The search covers 11 crystals of four elements for an estimated Vickers hardness of 6.07 GPa, within 0.10 GPa. Each candidate is run separately with PET-OMat-S in UPET. Earlier calculations already provide the formation energies of the candidates, shown here:

```
candidate    structure  formation energy (eV/atom)
Ga5SbAs2P2       I-4m2                       -0.30
Al8GaInP10          Pm                       -0.56
In7As2P3N2        Imm2                       -0.04
Ga2InSbAs2        Imm2                       -0.21
GaInAsP           Pmm2                       -0.28
Al3GaIn2P6          Cm                       -0.44
AlIn3SbAs3         R3m                       -0.20
Ga4InSb2As3       Imm2                       -0.21
Al3BAsP3          Pmm2                       -0.34
AlB2Sb2P         I-4m2                        0.28
Ga5InAs3P3        P31m                       -0.32
```

Earlier results for crystals of four elements show that a higher formation energy mostly goes with a lower estimated Vickers hardness, which guides the choice.

1. Ga2InSbAs2 comes first. Its estimated Vickers hardness is 4.24 GPa.
2. The result is too low. Next comes Al8GaInP10, whose formation energy is lower (-0.56 eV/atom). It gives 6.87 GPa.
3. Linear estimate: a formation energy of about -0.45 eV/atom. Nearest remaining candidate Al3GaIn2P6 (-0.44 eV/atom), result 6.02 GPa.

This crystal is the one the search was looking for.